We look for the strain along [0001] under uniaxial stress at which the minimum direct gap of Sc2PbB2O7 (R32) reaches 4.22 eV, within 0.01 eV, using PBE in Quantum ESPRESSO 7.5. Runs can only be done at -2, -1, 0, +1 and +2 %.

At -1 %, the first result is 4.29 eV. That is too high, and one run does not show which way to go, so a second run follows at +1 %. It gives 4.25 eV.

Next, a linear estimate: about +2.5 %. The nearest available setting is +2 %, and it gives 4.22 eV. Since this falls within the tolerance, no further run is needed.

Below is every run from this study, in chronological order.

| strain (%) | minimum direct gap (eV) |
|---|---|
| -1 | 4.29 |
| 1 | 4.25 |
| 2 | 4.22 |